**Finding the pressure that gives NaN3 (R-3m) a chosen maximum zone-centre phonon frequency without LO shift**

Our goal is a maximum zone-centre phonon frequency without LO shift of 2291.1 cm⁻¹ for NaN3 (R-3m), within 4.0 cm⁻¹, and the setting we can change is the pressure. We find it by running PBEsol calculations in VASP. We cannot choose any setting we like here. The only ones we can run are 0, 1.5, 3 and 6 GPa.

To start, we run the calculation at 0 GPa. It gives 2250.7 cm⁻¹.

With 3 GPa, the next run gives 2293.6 cm⁻¹. We chose this setting because the first run, made at one end of the range, gave a value that was too low, which leaves only the settings on one side. This is within the tolerance, so we stop. In total the search needed two runs.